We sought to identify which of 8 sheets that contain bromine has an ionisation energy of 7.269 eV, to within 0.050 eV, by calculating the ionisation energy of one candidate at a time with PBE in Quantum ESPRESSO. The structures were not relaxed in this step but had already been optimised with PBEsol. The table below gives the band gap of every candidate as known from previous calculations.

| candidate | band gap (eV) |
|---|---|
| GeBr2 | 2.31 |
| NiRuBr6 | 0.30 |
| GeSnPBr | 0.84 |
| ZnHgBr4 | 2.00 |
| CaZnBr4 | 3.46 |
| ZnCdBr4 | 3.46 |
| Ge2IBr3 | 2.08 |
| Mg2SnBr6 | 2.96 |

Among sheets that contain bromine, earlier results show that a larger band gap generally goes with a higher ionisation energy. This trend guided the choice of candidates.

The initial candidate was ZnHgBr4, whose ionisation energy came out at 6.712 eV. The result lies below the target. The next candidate, Mg2SnBr6, has a larger band gap (2.96 eV) and gave 6.219 eV. Against expectation, Mg2SnBr6 took the value further from the target. The band gap therefore does not determine the outcome on its own, and the search proceeded. Since the value was too low, CaZnBr4 was calculated next, its band gap of 3.46 eV being larger. The result was 7.298 eV. This crystal thus satisfies the target of 7.269 eV and concludes the search.